## Finding the strain along [110] under uniaxial stress that gives AlPtMo6 (Pm-3) a target volume per atom

The aim is to find the strain along [110] under uniaxial stress that brings the volume per atom of AlPtMo6 (Pm-3) to 15.62 Å³, with a tolerance of 0.01 Å³. Runs were done with PET-OMat-S in UPET. Apart from -3, -1.5, 0, +1.5 and +3 %, no settings are accessible to the runs.

The first run, at 0 %, gives 15.53 Å³.
The value so far is too low. Since stretching a crystal usually gives it more volume, the next run uses +3 %, which gives 15.70 Å³.
A straight line through the last two runs reaches the target at about +1.6 %. The nearest available setting is +1.5 %, which gives 15.61 Å³.
The result is close enough to the target of 15.62 Å³, and three runs were needed in total.